Calculations with r2SCAN in the unnamed code are used to identify, among 13 crystals that contain indium, a crystal with a basal-plane lattice thermal conductivity at 300 K of 24.97 W/(m K), within 2.00 W/(m K). Candidates are taken one at a time.

For each candidate, the mean atomic mass is known in advance. The values are:

```
candidate  structure  mean atomic mass (u)
InSb        wurtzite                118.29
InP         P4_2/mnm                 72.90
GaIn5N6         P3m1                 60.66
GaIn3N4         P3m1                 58.78
InN         wurtzite                 64.41
GaIn5Sb6        P3m1                114.53
GaIn5P6         P3m1                 69.14
InAs        wurtzite                 94.87
GaIn3As4        P3m1                 89.23
In2SbP         P-4m2                 95.59
GaIn3P4         P3m1                 67.26
GaIn5As6        P3m1                 91.11
InPO4       I4_1/amd                 34.96
```

The choice was guided by a trend found in earlier results for crystals that contain indium: where the mean atomic mass is higher, the basal-plane lattice thermal conductivity at 300 K is mostly lower.

The first candidate is GaIn3N4, with a calculated basal-plane lattice thermal conductivity at 300 K of 62.09 W/(m K).

This result is too high, so a crystal with a higher mean atomic mass is taken next: GaIn3As4, with 89.23 u. It gives 16.45 W/(m K).

Since the result is too low, GaIn5P6 is chosen next for its lower mean atomic mass of 69.14 u. Its calculated value is 43.10 W/(m K).

The value exceeds the target. The next candidate therefore has a higher mean atomic mass: InP, at 72.90 u, which gives 23.80 W/(m K).

The search concludes with InP, whose value of 23.80 W/(m K) meets the target after four runs.